# Setting the minimum direct gap of LiIn2CuSe4 (I-4) through the biaxial strain in the (001) plane

The goal is a minimum direct gap of 1.38 eV for LiIn2CuSe4 (I-4), within 0.01 eV. We look for the biaxial strain in the (001) plane that gives it. The runs use GLLB-SC in GPAW. One point on the geometry. The structures come from an earlier relaxation with PBE. Nothing between the listed points is computed. The available settings are -3.6, -2.4, -1.2 and 0 %.

The first run is at 0 %. It gives 1.43 eV. With the extreme setting yielding an excessive value in the first run, the remaining candidates all lie on a single side. The subsequent calculation at −2.4 % returns 1.34 eV. Use the last two points for a linear estimate. That gives about −1.3 %. The available setting nearest to it is −1.2 %, with 1.39 eV. This is close enough to 1.38 eV. We are done, after three runs.